Worked solution: a target band gap among crystals of space group I-4m2

Here I look among 11 crystals of space group I-4m2 for one with a band gap of 6.66 eV within 0.20 eV, calculating each candidate in turn with HSE06 in VASP 6.6.1. The geometries come from a prior relaxation with LDA. For every candidate the mean atomic mass is known beforehand:

| candidate | mean atomic mass (u) |
|---|---|
| Al3As2P | 44 |
| Ga3As2P | 65 |
| ZrHfSi2O8 | 38 |
| ZrTiSe4 | 76 |
| In3As2P | 88 |
| Ga2InSb2As | 95 |
| Mg2CdHg2Te5 | 120 |
| Al2InSb2As | 81 |
| GeSb2Te2Se2 | 104 |
| HfTiO4 | 48 |
| MnSe | 67 |

I choose using a trend from earlier results for crystals of space group I-4m2: where the mean atomic mass is higher, the band gap is mostly smaller. First I calculate In3As2P: 0.90 eV. The value is too low, so the next candidate is ZrHfSi2O8, with a lower mean atomic mass of 38 u. It yields 6.77 eV. This is the crystal I was looking for, found after two runs.